# Target density of states near the Fermi level: a search over crystals that contain phosphorus

Target: a density of states near the Fermi level of 0.564 states/eV per atom, within 0.010 states/eV per atom, among 9 crystals that contain phosphorus. Candidates are computed one by one using TPSS in VASP. Prior to these runs, each structure was relaxed with rev-vdW-DF2.

Known values of the mean atomic mass for the candidates:

| candidate | structure | mean atomic mass (u) |
|---|---|---|
| B2PN | P-3m1 | 16.65 |
| In2PN | P-3m1 | 68.66 |
| Ni2AsPSe6 | Cm | 69.71 |
| Al2PN | P-3m1 | 24.74 |
| Fe2AsPSe6 | Cm | 69.14 |
| AlBPN | P3m1 | 20.69 |
| Ga2PN | P-3m1 | 46.11 |
| Pt2AsPSe6 | Cm | 96.99 |
| InBPN | P3m1 | 42.65 |

Among crystals that contain phosphorus, a higher mean atomic mass has mostly gone with a higher density of states near the Fermi level in earlier results. The choice follows this.

The search begins with B2PN, at 0.281 states/eV per atom.

Since the value is too low, we pick In2PN with its higher mean atomic mass (68.66 u) and obtain 0.386 states/eV per atom.

Below the target, hence Pt2AsPSe6 next, whose mean atomic mass of 96.99 u is higher. Result: 0.568 states/eV per atom.

This lies close enough to the target of 0.564 states/eV per atom, which makes this crystal the answer.